## Reaching a set mean nearest-neighbour distance in SiGe (zinc blende) by changing the biaxial strain in the (001) plane

Target: a mean nearest-neighbour distance of 2.409 Å for SiGe (zinc blende), with a tolerance of 0.001 Å. We vary the biaxial strain in the (001) plane and calculate each case with PBEsol in VASP 6.6.1. Only -1.5, -0.75, 0, +0.75 and +1.5 % are possible settings for a run here.

The first run, at 0 %, gives 2.398 Å. We are too low at the moment. We know that stretching a crystal usually moves its atoms apart. That points to +0.75 %, which gives 2.406 Å. That step went the right way but not far enough, so we go on to +1.5 %. It gives 2.413 Å. The two neighbouring settings +0.75 % and +1.5 % give results on either side of 2.409 Å, and both are outside the tolerance. +0.75 % is the nearer of the two, with 2.406 Å. If we connect the two results with a straight line, it meets 2.409 Å at about +1.07 %.